The density of ZrTiVN (P-6m2) should come to 6.308 g/cm³, within 0.010 g/cm³. The question is which biaxial strain in the (0001) plane achieves this, and PET-OMAD-S calculations in UPET settle it. Runs were possible at a fixed set of values, namely -3, -2, -1 and 0 %.

The first run, at 0 %, gives 6.063 g/cm³. The result is too low. Basic physics says that stretching a crystal usually lowers its density. This makes -2 % the sensible next setting. It returns 6.223 g/cm³. Following a straight line through the last two points leads to about -3.1 %. The nearest setting on offer is -3 %, and it yields 6.302 g/cm³. It lies within the tolerance of the target. No further run is needed.

All of the calculations described so far appear below. They are listed in the order they were run.

| strain (%) | density (g/cm³) |
|---|---|
| 0 | 6.063 |
| -2 | 6.223 |
| -3 | 6.302 |